Choosing the biaxial strain in the (110) plane that gives MgF2 (rutile) a wanted band gap

We want the biaxial strain in the (110) plane at which MgF2 (rutile) has a band gap of 6.94 eV, give or take 0.02 eV. To find it we run TM calculations with VASP 6.6.1. We're limited here, because the only settings available for a run are 0, +1, +2 and +3 %.

Our opening run at 0 % yields 7.05 eV. The first run lay at the limit of the available settings, and its value is too high. Of the settings left, +1 % is taken next. The result is 6.93 eV.

That is within the tolerance of the target, so the search stops here. Exactly 6.94 eV would come at about +0.92 %, interpolating between the runs.